Calculations with HSE06@PBE in GPAW were used to find the pressure at which the band gap of Ba2HgB2O6 (R-3m) came to 3.61 eV, to within 0.02 eV. All crystals were taken in structures that had already been relaxed with PBE. Runs were available for 0, 4, 8 and 12 GPa, and only for these.

The first run, at 0 GPa, gave 3.22 eV. The first run used a setting at one end of the range and gave a value that was too low. The search therefore moved to the only side left and tried 8 GPa, which gave 3.51 eV. A straight line through the last two runs reached the target at about 10.8 GPa. The nearest available setting was 12 GPa, which gave 3.62 eV. This was within the tolerance, and the search ended after three runs.